Using the unnamed code and HSE06, a series of runs was performed on Mg2Cd3Te5 (I-4m2) to locate the share of Cd replaced by Hg at which its band gap equals 1.17 eV within 0.05 eV. The available settings are limited to 0, 16.7, 66.7, 83.3 and 100 %.

The search begins at 16.7 %, where the result is 1.91 eV.

As the value exceeds the target and the direction is not yet known, the next run is placed at 83.3 %. It gives 1.20 eV.

This result is close enough to the target, within the stated tolerance, and the search ends at this point.